The aim is to find, among 15 crystals of space group R-3m, one with a density of 2.71 g/cm³ within 0.20 g/cm³. Candidates are calculated one by one using r2SCAN in the unnamed code. The table below gives the known mean atomic mass of every candidate.

| candidate | mean atomic mass (u) |
|---|---|
| SiC | 20.0 |
| Ba2SeS | 96.4 |
| LuGaP2 | 76.7 |
| GePbSe2 | 109.4 |
| As2Te | 92.5 |
| LuGaAs2 | 98.6 |
| LuGaN2 | 68.2 |
| Rb2ClF | 56.3 |
| NaHF2 | 15.5 |
| TlSbO2 | 89.5 |
| RbKF2 | 40.6 |
| Sc2C | 34.0 |
| Sc2Si | 39.3 |
| Y2AsN | 66.7 |
| KNaF2 | 25.0 |

The choice of candidate is guided by earlier results for crystals of space group R-3m: in these, the mean atomic mass and density mostly rise together, so a higher mean atomic mass points to a higher density.

We begin with LuGaAs2, which gives 7.74 g/cm³.

Since the value is too high, Sc2C is tried next because of its lower mean atomic mass of 34.0 u. Its result is 3.18 g/cm³.

Linear estimate for the mean atomic mass at the target: about 27.3 u. Nearest remaining candidate: KNaF2, at 25.0 u, giving 2.73 g/cm³.

That matches the target within the tolerance, and the search stops.